# Identification among crystals that contain scandium of a crystal with a given Young's modulus

From a set of 14 crystals that contain scandium, a crystal with a Young's modulus of 397.6 GPa (tolerance 10.0 GPa) is sought. The calculations are carried out with PET-MAD-S 1.6 in UPET 0.3.1, for one candidate at a time.

For each candidate, the volume per atom is available from earlier work and appears in the table below.

```
candidate,structure,volume per atom (Å³)
Sc2AgSnN4,P-6m2,13.82
YSc2In2N5,R3m,12.44
YSc4InN6,Cmmm,12.15
Sc2AlGaP4,P4/mmm,18.14
Sc5GaN6,Cm,12.97
ScZrN2,R-3m,11.71
Sc6AlIn3N10,Pm,11.37
Sc2AlN3,C2/m,10.40
YScCu2,P4/mmm,18.90
Sc2AlN3,P-3m1,10.26
ScAl2In3N6,C2/m,10.90
Sc3Ga4InN8,P1,12.98
Sc4GaInN6,C2/m,11.26
ScAgS2,I-42d,24.19
```

In earlier results for crystals that contain scandium, those with a larger volume per atom have, for the most part, a lower Young's modulus. The selection of candidates takes this into account.

Sc6AlIn3N10 is taken as the starting candidate, and its Young's modulus is found to be 322.7 GPa.

Too low. The search turns to Sc2AlN3 (P-3m1), whose volume per atom of 10.26 Å³ is smaller, and finds 391.5 GPa.

This is close enough to the target of 397.6 GPa, and the search concludes with this crystal after two runs.